Among 12 crystals of space group P6_3mc, we look for one with a band gap of 0.60 eV within 0.10 eV, calculating candidates one at a time with PBEsol in CP2K. Before the calculations, each structure was relaxed with r2SCAN.

The mean atomic mass of each candidate is already known:

| candidate | mean atomic mass (u) |
|---|---|
| HfNiGe | 103 |
| Ca2SiO4 | 25 |
| TiGeO4 | 31 |
| ZrNiGe | 74 |
| BiTeF | 119 |
| CuS | 48 |
| ZnSe | 72 |
| SiC | 20 |
| Ba3BPO7 | 47 |
| Ba3GaPO7 | 52 |
| ScCdGe | 77 |
| Ba3AlPO7 | 48 |

For crystals of space group P6_3mc, earlier results indicate that the band gap is mostly smaller where the mean atomic mass is higher. This guides the choice.

1. The search begins with ScCdGe, with a band gap of 0.00 eV.
2. Since the result is too low, we turn to a lower mean atomic mass and take ZnSe (72 u). It gives 1.09 eV.
3. Since the result is too high, we turn to a higher mean atomic mass and take ZrNiGe (74 u). It gives 0.00 eV.

Based on the results so far and the search rule, the wanted crystal should have a mean atomic mass between 72 u and 74 u, but none of the untried candidates falls in this range. The closest result was that of ZnSe, 1.09 eV.